We want the pressure at which SrZrAl2O6 (R32) has a volume per atom of 9.863 Å³, to within 0.040 Å³. The runs use PBEsol in GPAW. The available settings are 0, 4, 8, 12 and 16 GPa. There are no runs at any other setting.

Starting point: 4 GPa, which gives 10.026 Å³.
We know that pressure lowers the volume per atom. With the current value too high, that points to 12 GPa, and the run there gives 9.668 Å³.
A straight line through the last two runs reaches the target at about 7.6 GPa. The nearest available setting is 8 GPa, which gives 9.838 Å³.
That is close enough to 9.863 Å³, within the tolerance, so the search ends after three runs.